Worked example: which biaxial strain in the (110) plane yields the wanted band gap for Li2O (antifluorite)

Our target is a band gap of 4.64 eV for Li2O (antifluorite), with a tolerance of 0.01 eV. The quantity to vary is the biaxial strain in the (110) plane. Calculations are done with PBEsol in VASP. Runs are possible only at the settings 0, +1.2, +2.4 and +3.6 %.

Step 1: run at 0 %. The value is 4.86 eV.

The first setting lies at the end of the range. Its value is too high. So the search continues on the one side that is left, with +1.2 %. This gives 4.78 eV.

From the last two points, a straight line predicts the target at roughly +3.3 %. We choose +3.6 %, which is closest. The result is 4.64 eV.

The value matches the target within the tolerance. The search is complete after three runs.